### Searching over the strain along [010] under uniaxial stress to reach a target uniaxial stress for CdAg2SiSe2S2 (C2)

We searched for the strain along [010] under uniaxial stress at which CdAg2SiSe2S2 (C2) had a uniaxial stress of 0.51 GPa, allowing a deviation of 0.05 GPa. All runs used r2SCAN in VASP. We could only run calculations at -1.6, -0.8, +0.8 and +1.6 %, so we limited the search to these settings.

As a starting point we chose +0.8 %. The result was 0.24 GPa. We were too low at this stage. Since more stretching needs more tensile stress, we moved to +1.6 %, on the side that should correct this. That run gave 0.48 GPa. That result fell within the tolerance of the target, and we ended the search after two runs.